For YGaIn2N4 (Pm), the question is which strain along [001] under uniaxial stress yields a uniaxial stress of 2.0 GPa, within 0.3 GPa. The answer is sought through PBEsol calculations performed with Quantum ESPRESSO 7.5. The runs were restricted to -2, -1, +1 and +2 %, and no other settings can be evaluated.

A first calculation is made at -2 %, with the result -2.8 GPa. At this stage the result is too low. It is known that more stretching needs more tensile stress. The search therefore moves to +1 %, where the value is 1.4 GPa.

The last step went in the right direction but not far enough, so +2 % is tried next. It gives 2.8 GPa. No available setting meets the tolerance. The target of 2.0 GPa lies between the results for +1 % and +2 %, which are neighbouring settings, yet neither result is close enough. The nearest is +1 %, with 1.4 GPa. Linear interpolation between the two results reaches the target at about +1.4 %.

Table of all runs, listed in the order of execution:

```
strain (%),uniaxial stress (GPa)
-2,-2.8
1,1.4
2,2.8
```